**The search for a given basal-plane lattice thermal conductivity at 300 K among crystals of space group R-3c**

Calculations with PBEsol in VASP are used to find, among 11 crystals of space group R-3c, a crystal with a basal-plane lattice thermal conductivity at 300 K of 34 W/(m K), within 2 W/(m K). The candidates are treated one at a time.

The transverse speed of sound of each candidate is known from earlier calculations and is listed in the following table.

```json
[
  {"candidate": "TeO3", "transverse speed of sound (km/s)": 4.0},
  {"candidate": "Al2O3", "transverse speed of sound (km/s)": 6.2},
  {"candidate": "Al2S3", "transverse speed of sound (km/s)": 4.4},
  {"candidate": "Al2Se3", "transverse speed of sound (km/s)": 3.0},
  {"candidate": "ScBO3", "transverse speed of sound (km/s)": 4.8},
  {"candidate": "ScBS3", "transverse speed of sound (km/s)": 3.5},
  {"candidate": "CaCO3", "transverse speed of sound (km/s)": 3.5},
  {"candidate": "AlBO3", "transverse speed of sound (km/s)": 6.3},
  {"candidate": "AlF3", "transverse speed of sound (km/s)": 4.5},
  {"candidate": "InBO3", "transverse speed of sound (km/s)": 3.6},
  {"candidate": "ScBSe3", "transverse speed of sound (km/s)": 2.5}
]
```

For crystals of space group R-3c, previous results suggest that the transverse speed of sound and the basal-plane lattice thermal conductivity at 300 K tend to rise together: those with a higher transverse speed of sound mostly have a higher basal-plane lattice thermal conductivity at 300 K. This serves as a guide in the present search.

The search begins with AlBO3, for which the calculation gives 43 W/(m K). Since the result exceeds the target, the next candidate is chosen with a lower transverse speed of sound. This is Al2O3, with a transverse speed of sound of 6.2 km/s, and its calculation yields 34 W/(m K). This crystal is therefore the one that was sought, and the search ends after two runs.